Search over pressure for a target band gap in CaGeH2O4 (I-42d)

We want to know the pressure at which CaGeH2O4 (I-42d) has a band gap of 4.58 eV, to within 0.02 eV. The runs below were done with PBEsol in VASP 6.6.1. Calculations are available only at the following settings: 0, 3, 6 and 9 GPa.

A first calculation at 0 GPa yields 4.26 eV. With the first run at the edge of the range and its value too low, there is just one direction left. We continue with 6 GPa and obtain 4.48 eV.

A linear estimate from the last two runs puts the target near 8.7 GPa. We use the closest available setting, 9 GPa, and get 4.57 eV. This is within the tolerance, so the search stops here.